# Finding the pressure that gives H2C4SN (P2_1/c) a target minimum direct gap

We look for the pressure that brings the minimum direct gap of H2C4SN (P2_1/c) to 4.33 eV, with a tolerance of 0.04 eV. Each run uses DD-r2SCANH in the unnamed code. The structures come from an earlier relaxation with r2SCAN+D3(BJ), not with the method used here. You can run the calculation only at 0, 2, 4 and 6 GPa.

You start at 0 GPa and obtain 4.88 eV. The first value is too high, and the setting behind it already lies at the edge of the range. The remaining candidates all lie on one side, and 2 GPa comes next. It yields 4.53 eV. A straight line through the two latest points meets the target at roughly 3.1 GPa. At 4 GPa, the nearest setting, the result is 4.31 eV. At 4 GPa the result, 4.31 eV, lies within the tolerance. This takes three runs in total.